### Exercise: choosing from crystals that contain zinc by elastic constant C44

Out of 13 crystals that contain zinc, the aim was to find one with an elastic constant C44 of 29.4 GPa, allowing 2.0 GPa. Candidates were calculated one after another with SevenNet-l3i5 in SevenNet.

From earlier calculations, the mean nearest-neighbour distance was available for all candidates, as shown here.

| candidate | mean nearest-neighbour distance (Å) |
|---|---|
| ZnSnAs2 (I-42d) | 2.5406 |
| ZnCd4O5 (R-3m) | 2.3339 |
| Zn2SnTeSe2 (P-3m1) | 2.7784 |
| LaZn2B (P6_222) | 2.3646 |
| ZnCr4SnC2 (P-6m2) | 2.1779 |
| Mg2ZnCdO4 (P4/mmm) | 2.2263 |
| Sc2ZnO4 (spinel) | 2.0692 |
| Zn2WGeO6 (R3) | 1.9362 |
| Zn2CdHgS4 (P3m1) | 2.4371 |
| Zn3Ga2O6 (R3m) | 1.9799 |
| Zn3Co (P4_2/mnm) | 2.3854 |
| Zn2SeS (P3m1) | 2.4013 |
| Zn4TeSeS2 (P-4m2) | 2.4392 |

Among crystals that contain zinc, earlier results showed that the elastic constant C44 was mostly lower where the mean nearest-neighbour distance was larger. The search followed this trend.

1. The first candidate was Sc2ZnO4, whose elastic constant C44 came out as 79.9 GPa.
2. The last value exceeded the target, so ZnSnAs2, with its larger mean nearest-neighbour distance of 2.5406 Å, was calculated next, giving 22.6 GPa.
3. A straight line through the last two results put the target at a mean nearest-neighbour distance of about 2.4847 Å. Of the remaining candidates, Zn4TeSeS2 came nearest, at 2.4392 Å, and gave 29.3 GPa.

This crystal fell within the tolerance, so the search was complete after three runs.